Among 10 crystals of space group C2/m, I looked for one with a formation energy of -2.130 eV/atom within 0.100 eV/atom, calculating the formation energy with LDA in VASP for one candidate at a time.

The following table gives the previously calculated mean nearest-neighbour distance for each candidate.

```
candidate   mean nearest-neighbour distance (Å)
Co3Ni2Si10                                2.277
HfTi5N6                                   2.078
YSc3In2N6                                 2.246
VIr3O8                                    1.917
LaScO3                                    2.093
Hf3TiSe8                                  2.551
TaCr5N6                                   1.991
Li3Hg2SbO6                                2.076
ScAlO3                                    1.898
Sn4Te2SeS                                 2.949
```

Earlier results for crystals of space group C2/m show that those with a larger mean nearest-neighbour distance mostly have a higher formation energy. I used this trend to guide the choice of candidates.

The first candidate was Hf3TiSe8, for which I obtained a formation energy of -1.154 eV/atom.

That is too high. Moving to a smaller mean nearest-neighbour distance, I calculated Co3Ni2Si10, whose mean nearest-neighbour distance is 2.277 Å, and found -0.591 eV/atom.

The result for Co3Ni2Si10 moved away from the target, contrary to the rule of thumb, so the mean nearest-neighbour distance is evidently not all that matters. I continued the search nonetheless. With the result too high, I selected ScAlO3, which has a smaller mean nearest-neighbour distance of 1.898 Å. It yielded -3.615 eV/atom.

Drawing a straight line through the two most recent points, I expect the target at a mean nearest-neighbour distance of roughly 2.084 Å. I therefore calculated HfTi5N6, whose mean nearest-neighbour distance of 2.078 Å is the closest left, and obtained -2.178 eV/atom.

This agrees with -2.130 eV/atom within the tolerance, so no further candidates needed to be examined.